Determination of the biaxial strain in the (001) plane required for a given volume per atom of ZrHfO4 (P2_1)

The question is at which biaxial strain in the (001) plane the volume per atom of ZrHfO4 (P2_1) reaches 10.882 Å³, within 0.030 Å³. It is answered by calculations with PET-OMAD-S in UPET. At settings other than -1.2, 0, +1.2 and +2.4 %, no runs could be done.

At 0 %, the first calculation yields 11.065 Å³. The current result is too high, and stretching a crystal usually gives it more volume. This fixes the side on which the next setting is chosen. At -1.2 % the calculation gives 10.890 Å³. The result therefore agrees with the target of 10.882 Å³ within the tolerance, and no further run is needed.